We look for the crystal among 10 films with (100) faces whose minimum direct gap is 0.8 eV, within 0.1 eV, and calculate the minimum direct gap of one candidate at a time with PBEsol in VASP. The table below collects the mean nearest-neighbour distance of every candidate, taken from earlier calculations.

```
candidate          crystal structure                    film  mean nearest-neighbour distance (Å)
Li3Al2GaO6(100)                 C2/m                  13.0 Å                               1.8997
La2Zn2SbAsO2(100)                  –  8 Å, As at the surface                               2.3896
CuAsS(100)                      Pnma                  11.3 Å                               2.2388
TiO2(100)                     rutile                   4.6 Å                               1.8160
Ba2PbAs2(100)                 Cmc2_1                   6.7 Å                               2.9315
Al2GaN3(100)                  Cmc2_1                   4.7 Å                               1.8330
SrLaGaO4(100)                   I4mm                   7.7 Å                               2.1088
SrCaTi2O6(100)                 I-42m                  10.8 Å                               1.9765
GaInN2(100)                   Pmn2_1                  10.0 Å                               1.9574
HfO2(100)                   P4_2/nmc                   5.3 Å                               2.0638
```

The search draws on a trend among films with (100) faces: in earlier results, those with a larger mean nearest-neighbour distance mostly show a smaller minimum direct gap.

1. The search starts with HfO2(100), whose minimum direct gap comes out at 2.5 eV.
2. That is too high, so the next candidate has a larger mean nearest-neighbour distance: La2Zn2SbAsO2(100), at 2.3896 Å. It gives 0.7 eV.

This crystal is the one the search looks for, so the search ends.